**Selection of crystals of space group Immm by volume per atom**

Which of 12 crystals of space group Immm has a volume per atom of 19.3 Å³, within 1.0 Å³? The volume per atom is calculated for one candidate at a time with PBE in VASP. The table lists the known mean atomic mass of every candidate.

| candidate | mean atomic mass (u) |
|---|---|
| ZrNb2B4 | 45.8 |
| LiH2 | 3.0 |
| KAlH5 | 10.2 |
| Nb2PdSe5 | 85.9 |
| Hf3SiO8 | 57.6 |
| Ba | 137.3 |
| CsTaB | 108.2 |
| Si2N | 23.4 |
| Ge | 72.6 |
| TiTa2 | 136.6 |
| HfB | 94.7 |
| IrSi2Ge2 | 78.7 |

The choice is guided by earlier results for crystals of space group Immm, in which the volume per atom is mostly larger where the mean atomic mass is higher. Calculation begins with Ba, whose volume per atom is 63.5 Å³. Too high, so the search turns to a lower mean atomic mass, choosing KAlH5 (10.2 u), which gives 15.6 Å³. The last two results, joined by a straight line, point to a mean atomic mass near 20.0 u. Among those left, Si2N at 23.4 u is closest, and it gives 18.7 Å³. The search ends here, as this crystal fulfils the requirement.